# A target Debye temperature among crystals of three elements

Which of 11 crystals of three elements has a Debye temperature of 274.8 K, within 20.0 K? To answer this, PBEsol calculations are run in VASP 6.6.1 on one candidate after another.

The following table collects the mean nearest-neighbour distance of every candidate, taken from earlier calculations.

```
candidate              mean nearest-neighbour distance (Å)
KNa2Bi (Heusler)                                     3.394
TiTaW2 (Pmmm)                                        2.744
Be4Te3Se (P-4m2)                                     2.365
TiAlNi2 (Heusler)                                    2.523
B3SbAs2 (Imm2)                                       2.094
IrWO5 (Amm2)                                         1.893
LaPd2Ge2 (I4/mmm)                                    2.666
SiSn3O8 (R-3)                                        1.905
Al2GaN3 (P3m1)                                       1.904
BaHgO2 (R-3m)                                        2.149
BaSrGe (half-Heusler)                                3.359
```

The choice was guided by a trend seen in earlier results for crystals of three elements, namely that a larger mean nearest-neighbour distance mostly comes with a lower Debye temperature.

The search begins with Al2GaN3, for which the calculation gives 776.4 K. Since the result lies above the target, the next candidate should have a larger mean nearest-neighbour distance. This is BaSrGe, with 3.359 Å, and its calculation gives 162.9 K. Since the result lies below the target, the next candidate should have a smaller mean nearest-neighbour distance. This is TiTaW2, with 2.744 Å, and its calculation gives 280.1 K. This crystal is therefore the one that was sought, found after three runs.